The task: find, among 15 films with (110) faces, a crystal whose electron affinity is 0.725 eV, within 0.100 eV. Each candidate gets its own HSE06@PBE calculation in GPAW. The calculations start from crystal structures that PBEsol has already relaxed. From earlier calculations, each candidate has the following band gap:

```
candidate	crystal structure	film	band gap (eV)
Na2PS3(110)	C2/m	11.1 Å	4.0
MgO(110)	rock salt	6.0 Å	3.6
GaAgSe2(110)	I-42d	6.3 Å	2.2
Sn2SeS3(110)	Imm2	10.5 Å	1.5
KF(110)	rock salt	15.0 Å	6.7
AlAs(110)	zinc blende	18.1 Å	1.6
TaBO4(110)	I4_1/amd	8.8 Å	5.3
CdTe(110)	zinc blende	18.4 Å	1.8
Li2S(110)	antifluorite	16.0 Å	4.4
NaCl(110)	rock salt	11.9 Å	5.7
CsKS(110)	half-Heusler	13.7 Å	2.6
SrTe(110)	rock salt	11.7 Å	2.2
SnSeS(110)	Imma	13.3 Å	1.2
SnC(110)	zinc blende	10.7 Å, H-capped	2.5
K3Sb(110)	Fm-3m	11.9 Å	0.9
```

The choice follows a trend seen in earlier results for films with (110) faces. Those with a larger band gap mostly have a smaller electron affinity. We begin the search with Na2PS3(110) and obtain 1.728 eV. Since the value lies above the target, we move to a larger band gap and take TaBO4(110), at 5.3 eV. It yields 3.906 eV. TaBO4(110) goes the wrong way. The rule of thumb fails here, and other factors besides the band gap matter. We need a lower value, so we choose KF(110), with a larger band gap of 6.7 eV. Its result is 0.753 eV. With this crystal the search is complete after three runs, since it is the one we are looking for.